# Adjusting the pressure to reach a set lattice parameter c in AuC6 (P6/mmm)

The aim was to find the pressure for which AuC6 (P6/mmm) has a lattice parameter c of 4.701 Å, to a tolerance of 0.050 Å. Calculations were carried out with PET-OMAD-S in UPET. Runs are available at 0, 3, 6, 9 and 12 GPa and at no other settings.

The first run was performed at 0 GPa and gave 5.558 Å. The current result was too high, and given that pressure usually shortens the lattice parameters, the appropriate next setting was 6 GPa. This run returned 4.707 Å. With this value inside the tolerance, the search was concluded.